At which strain along [100] under uniaxial stress does RhRu3W2Mo2 (Pm) have a density of 13.56 g/cm³? A deviation of up to 0.01 g/cm³ is accepted. The search uses PET-OMat-S calculations run in UPET. Runs are possible only at the following settings: -3.6, -2.4, -1.2 and 0 %.

The first setting is 0 %. It yields 13.45 g/cm³. The last result was too low. It follows from physics that stretching a crystal usually lowers its density. The search accordingly proceeds to -1.2 %. The run gives 13.49 g/cm³. Drawing a straight line through the last two runs puts the target at about -3.3 %. The run is made at -3.6 %, as close as possible. It gives 13.56 g/cm³. This value is within the tolerance around the target of 13.56 g/cm³. The search is complete after three runs.